Which biaxial strain in the (100) plane brings the strain normal to the plane of AlNiCuMo (P4mm) to -0.837 %, within 0.200 %? The answer is sought with PBEsol in GPAW 26.7.0. Calculations are available only at the following settings: -2, -1, +1 and +2 %.

Starting at +2 %, the run gives -1.767 %.

So far the result is too low. It is known that a crystal that is stretched in a plane usually gets thinner across it. The search therefore continues with +1 % and obtains -0.935 %.

With this value inside the tolerance, no further runs are needed.